What biaxial strain in its plane puts the mean nearest-neighbour distance of In4TeS3 (single layer) at 2.6135 Å? Within 0.0010 Å is good enough. We try settings one by one with PBE in VASP. We can't pick any setting we like. We can run at 0, +1, +2 and +3 %, and only there.

Let's begin at 0 %. We get 2.5977 Å. So far the value is too low. We know that stretching a crystal usually moves its atoms apart. So the next setting is +2 %. It gives 2.6140 Å. That is inside the tolerance. We end the search after two runs.